**Finding the right strain along [11-20] under uniaxial stress for a target mean nearest-neighbour distance in Ti (hcp)**

My question here is simple: what strain along [11-20] under uniaxial stress brings the mean nearest-neighbour distance of Ti (hcp) to 2.8581 Å, give or take 0.0020 Å? To find out, I ran PET-OMat-S calculations in UPET. Only the following settings could be computed: 0, +1.5, +3 and +4.5 %.

I started at 0 % and got 2.8788 Å. At the edge of the available range, the first setting gives a value above the target. The search is thus restricted to one side. Setting +3 % is tried next and yields 2.8634 Å.

By a straight line through the last two points, the target should lie around +4.0 %. At +4.5 %, the nearest setting, the result is 2.8523 Å. So the target of 2.8581 Å cannot be hit with the settings on offer. It lies between the results for the neighbours +3 % and +4.5 %, neither within the tolerance. The best of the two is +3 %, with 2.8634 Å. If the value changed in a straight line between them, it would reach the target at about +3.7 %.

The table below lists every run I have just described, in the order in which I carried them out.

```
strain (%),mean nearest-neighbour distance (Å)
0,2.8788
3,2.8634
4.5,2.8523
```